At what thickness of a film with (010) faces does the minimum direct gap of MgHgS2 (Cm) reach 1.980 eV within 0.030 eV? Runs with SCAN+rVV10 in VASP settle this. Before these calculations, the geometries were relaxed with HSE06. Calculations are available only at 4.1, 6.2, 8.2 and 10.3 Å, so the answer must be chosen from these settings.

The search begins at 4.1 Å with a value of 2.483 eV.
The value from the first run, made at a limiting setting, exceeds the target. The search therefore continues on the only side left, where 6.2 Å gives 2.172 eV.
As the previous step helped but did not suffice, the setting is moved on to 10.3 Å. The result is 1.981 eV.
With this result inside the tolerance, the search stops.